### A search among films that contain chlorine for a chosen ionisation energy

The task: among 9 films that contain chlorine, find one with an ionisation energy of 5.0 eV, within 0.1 eV. Each candidate is calculated in turn with SCAN in VASP 6.6.1. Before these calculations, the crystal structures had been relaxed with another method, r2SCAN.

From earlier calculations, we already have the band gap for each candidate:

| candidate | crystal structure | film | band gap (eV) |
|---|---|---|---|
| CuAgCl2(001) | – | 11 Å, Cu at the surface | 0.8 |
| NaAgCl2(001) | – | 11 Å, Na at the surface | 2.3 |
| Ba2PCl(11-20) | R-3m | 9.2 Å | 1.5 |
| CaCl2(111) | fluorite | 15.3 Å | 5.6 |
| YH2Cl(11-20) | P6/mmm | 15.2 Å | 1.4 |
| CsCl(110) | CsCl type | 14.1 Å | 5.1 |
| AgCl(001) | – | 11 Å, Ag at the surface | 1.5 |
| LiAgCl2(001) | – | 11 Å, Li at the surface | 2.5 |
| SrCl2(110) | fluorite | 12.2 Å | 5.3 |

We can use a trend here. Earlier results for films that contain chlorine show that the ionisation energy is mostly higher where the band gap is larger. This points to the next candidate.

First up: LiAgCl2(001), with an ionisation energy of 5.7 eV. That is too high. So a crystal with a smaller band gap comes next: YH2Cl(11-20), whose band gap is 1.4 eV. It gives 4.8 eV. Below target, so the search turns to a larger band gap. Ba2PCl(11-20) has 1.5 eV and gives 3.0 eV. Ba2PCl(11-20) did not follow the trend. Its result lies further from the target. Clearly band gap is only part of the picture. The search goes on. Since the value falls short of the target, the next candidate should have a larger band gap. I chose NaAgCl2(001) (2.3 eV) and obtained 5.0 eV. The result matches 5.0 eV within the tolerance. The search among the crystals stops here.